The question here is at which biaxial strain in the plane normal to [001] the pressure of CsSnI3 (cubic perovskite) comes to 1.1 GPa, to within 0.1 GPa. Calculations with LDA in the unnamed code are used to find it. Only the following settings can be computed: -2.4, -1.8, -1.2 and −0.6 %.

We start with −1.8 % and obtain 0.8 GPa.

The result is too low. Physics helps with the next choice here: stretching a crystal lowers the pressure in it. Following this, we move to −2.4 %, which gives 1.1 GPa. With this, the target of 1.1 GPa is met within the tolerance, and we stop.